The question is which of 10 crystals that contain sulfur has a minimum direct gap of 1.97 eV, within 0.07 eV. The minimum direct gap is calculated for one candidate at a time with mBJ in VASP 6.6.1. The structures used here come from earlier relaxations with r2SCAN+D3(BJ). The candidates and their known mean atomic masses are:

| candidate | structure | mean atomic mass (u) |
|---|---|---|
| Ga8Te2Se3S3 | Cm | 71.6 |
| BiSbS3 | Cm | 85.4 |
| In2Se2S | P-3m1 | 83.9 |
| WMo3S8 | Pmm2 | 60.7 |
| CS2 | rutile | 25.4 |
| Al8Te2Se3S3 | Cm | 50.3 |
| WMoSe3S | Pm | 91.5 |
| HfSnSe2S2 | P3m1 | 86.5 |
| Al4Se3S | P3m1 | 47.1 |
| In8Te2Se3S3 | Cm | 94.2 |

Among crystals that contain sulfur, the mean atomic mass and the minimum direct gap have mostly moved in opposite directions in earlier results: where the mean atomic mass is higher, the minimum direct gap is usually smaller. The search uses this as a guide.

1. First candidate: CS2, with a minimum direct gap of 3.60 eV.
2. The result is above the target. I turn to a crystal with a higher mean atomic mass, Ga8Te2Se3S3 (71.6 u), which gives 1.84 eV.
3. A straight line through the last two results puts the target at a mean atomic mass of about 68.2 u. Of those left, WMo3S8 comes nearest (60.7 u). It gives 1.58 eV.
4. Against the tendency, WMo3S8 moved the value away from the target. Mean atomic mass is clearly not all that counts. I continue. Since the value is too low, a lower mean atomic mass is needed. Al8Te2Se3S3 has 50.3 u and gives 1.90 eV.

That matches the target of 1.97 eV, and the search stops after four runs.